Picking a candidate from crystals of space group P2/m by lattice parameter a

The question is which of 8 crystals of space group P2/m has a lattice parameter a of 6.1086 Å, within 0.0200 Å. We calculate the lattice parameter a one candidate at a time with PET-OMAD-S+D3(BJ) in UPET 0.3.1. The table gives the mean atomic mass of each candidate, which is known in advance.

<table>
<tr><th>candidate</th><th>mean atomic mass (u)</th></tr>
<tr><td>Y2Sc2AlInN6</td><td>41</td></tr>
<tr><td>Y2ScInN4</td><td>49</td></tr>
<tr><td>Al4Se3S3</td><td>44</td></tr>
<tr><td>Y2ScGaN4</td><td>44</td></tr>
<tr><td>MgZnCl4</td><td>39</td></tr>
<tr><td>LiGaSeS</td><td>47</td></tr>
<tr><td>ZrTiN2Cl2</td><td>40</td></tr>
<tr><td>Y2ScAlN4</td><td>38</td></tr>
</table>

For crystals of space group P2/m, earlier results point to a trend: the mean atomic mass and the lattice parameter a mostly rise together. So a higher mean atomic mass suggests a larger lattice parameter a, and we pick accordingly. The first candidate is ZrTiN2Cl2, and its lattice parameter a comes out at 5.9551 Å. We fell short, so the next pick has a higher mean atomic mass. That is Al4Se3S3, with 44 u, giving 6.1090 Å. This crystal fits the requirement, which wraps up the search after two runs.